Calculations with PBE in VASP are used to find a share of Sb replaced by P for InSb (zinc blende). At that setting, the mean nearest-neighbour distance should equal 2.6368 Å within 0.0100 Å. The choice of setting is limited. A run can be made at 0, 25, 50, 75 and 100 % only.

We begin at 25 %. The result is 2.7278 Å. The value is above the target. The direction to move is not yet known, so we try 50 %. The result is 2.6844 Å.

The last two runs define a straight line. It meets the target at roughly 77 %. The closest setting available is 75 %, with a result of 2.6358 Å. That value falls within the tolerance, and the search stops here.

All runs are collected in the following table. They appear in the order of calculation.

| share replaced (%) | mean nearest-neighbour distance (Å) |
|---|---|
| 25 | 2.7278 |
| 50 | 2.6844 |
| 75 | 2.6358 |